# Finding the share of Ga replaced by Al that gives GaInSeS (single layer) the wanted lattice parameter a

This memo tracks a search on GaInSeS (single layer). The share of Ga replaced by Al is varied until the lattice parameter a is 3.783 Å within 0.001 Å. All runs use PBEsol in VASP 6.6.1. Runs are possible at 0, 33.3, 66.7 and 100 % only.

At 100 %, the first calculation gives 3.776 Å.

The first run used a setting at the end of the range. Its result was too low. Only settings on one side remain. The next run uses 66.7 %. It gives 3.782 Å. The result is close enough to 3.783 Å. The search ends here, after two runs.